**Finding the strain along [010] under uniaxial stress that gives Mo4Te3S5 (Pm) a chosen minimum direct gap**

For Mo4Te3S5 (Pm), the task is to find the strain along [010] under uniaxial stress at which the minimum direct gap equals 0.926 eV to within 0.010 eV. The runs below are PBE+D3(BJ) calculations done in GPAW 26.7.0. Calculations are available at 0, +1, +2 and +3 % and at no other settings.

We start at +3 %. This gives 0.851 eV. The first run was made at an extreme setting, and the result was below the target. This leaves settings on one side only. We therefore try +2 % next and obtain 0.898 eV. A straight line through the last two runs reaches the target at about +1.4 %. The nearest available setting is +1 %, which gives 0.951 eV. The search ends without a match. Between +1 % and +2 % the result passes 0.926 eV, yet both values stay outside the tolerance. The best available choice is +1 %, which gives 0.951 eV. A linear estimate places the target at about +1.5 %.